Using rev-vdW-DF2 in VASP, we calculate the electron affinity of 11 single layers one at a time until one comes to 4.839 eV, within 0.070 eV. We already have the band gap for each candidate from previous calculations:

| candidate | band gap (eV) |
|---|---|
| PbI2 | 2.5 |
| PbBr2 | 2.8 |
| MnI2 | 0.9 |
| PbCl2 | 3.1 |
| WMoTe2S2 | 1.3 |
| CoNiBr4 | 0.0 |
| SnAsSe3 | 0.6 |
| GeSn2Se6 | 0.3 |
| WS3 | 1.1 |
| Si3H | 0.9 |
| ZnCdH4O4 | 2.1 |

The choice is guided by what earlier results show for single layers, namely that a larger band gap mostly comes with a smaller electron affinity. We start with PbI2, whose electron affinity comes out as 3.982 eV. To bring the value up, we pick WMoTe2S2, whose band gap of 1.3 eV is smaller. This yields 3.942 eV. Here the rule of thumb fails, since WMoTe2S2 moves the result away from the target. We bear in mind that the band gap is not all that counts and continue. To bring the value up, we pick GeSn2Se6, whose band gap of 0.3 eV is smaller. This yields 5.667 eV. The result lies above the target. We therefore move to WS3, with a larger band gap of 1.1 eV, and obtain 4.859 eV. This is the crystal we were looking for, and the search ends here.